The aim is to find the biaxial strain in the (001) plane at which V3In3N8 (Pm) has a mean nearest-neighbour distance of 1.8851 Å, within 0.0006 Å. Method: PBE in VASP 6.6.1. Runs are possible only at the following settings: 0, +1.2, +2.4 and +3.6 %.

Starting at 0 % gives 1.8814 Å.

The current value is too low. It is known that stretching a crystal usually moves its atoms apart. This points to +1.2 %, and the run there gives 1.8850 Å. The result lies within the tolerance, so no further run is needed.